At which strain along [1-100] under uniaxial stress does ZrHfC2 (R-3m) reach a density of 9.66 g/cm³, within 0.01 g/cm³? I worked this out with PET-OMat-S calculations in UPET 0.3.1. The setup allows runs at -3.6, -2.4, -1.2 and 0 %, but not at any other setting.

The run at 0 % came first, with 9.53 g/cm³. With the current value too low, and given that stretching a crystal usually lowers its density, the sensible next step was -1.2 %. It produced 9.60 g/cm³. Going by a straight line through the last two points, about -2.2 % should hit the target. The nearest setting, -2.4 %, gave 9.66 g/cm³. With that, the target of 9.66 g/cm³ is met within the tolerance, and the search is done.